Question: which share of Se replaced by Te gives In2SeS (R3m) a lattice parameter a of 6.82 Å, within 0.01 Å? It is answered by runs with PET-MAD-S 1.6+D3(BJ) in UPET 0.3.1. At settings other than 0, 33.3, 66.7 and 100 %, no runs are possible.

A first calculation at 66.7 % yields 6.98 Å. One run cannot tell which way lowers the value, so the next is at 100 %. It gives 7.07 Å.

Next comes 0 %, the available setting nearest to 7 %, where a straight line through the last two runs reaches the target. It gives 6.82 Å. Here the result meets the target of 6.82 Å within the tolerance, and the search is finished.